We are looking for a crystal among 13 crystals of space group Cm with a band gap of 3.10 eV, give or take 0.10 eV. Each candidate is calculated in turn with PW91 in GPAW 26.7.0. The crystal structures had been relaxed with PBEsol before these calculations. The table below gives the mean atomic mass of each candidate, which is known beforehand.

```
candidate    mean atomic mass (u)
In2SiGeO7                    40.2
Zr4Te3SeS4                   79.6
AlIn2Sb2N                    85.7
Al2SiGeO7                    24.2
AlGa2In2As5                  77.1
Ga2SiGeO7                    32.0
AlIn3O6                      46.7
Sc3AlO6                      25.8
AlGaInSbN2                   60.2
ZrHfInTlO6                   68.5
CaInTlN2                     77.5
Hg3PbTe2Se2                 152.8
Ga2InSb3                    103.3
```

In earlier results for crystals of space group Cm, the crystals with a smaller band gap were mostly the ones with a higher mean atomic mass, so we use the mean atomic mass to guide the search. We start with Zr4Te3SeS4, which gives 0.00 eV. The result is below the target, so we move to a lower mean atomic mass and try Al2SiGeO7, at 24.2 u. It gives 3.75 eV. A linear estimate from the last two results points to a mean atomic mass of roughly 33.8 u. The closest remaining candidate is Ga2SiGeO7, at 32.0 u, which gives 3.12 eV. The result falls inside the tolerance, so this crystal is the one we were after.